The question addressed here is the strain along [001] under uniaxial stress needed for the transverse strain of HfO2 (P4_2/nmc) to reach 0.107 % within 0.030 %. It is answered by PBEsol calculations run in SIESTA. Calculations are available only at -2, -1, +1 and +2 %.

The search starts at -2 %, where the result is 0.249 %. It is known that a crystal that is stretched in one direction usually shrinks across it. Given a result that is too high, the search continued with +1 %, which gave -0.136 %.

A straight line through the previous two results crosses the target at about -0.9 %. Taking the nearest available setting, -1 %, yields 0.124 %. This meets the target 0.107 % within the tolerance, and no further run is needed.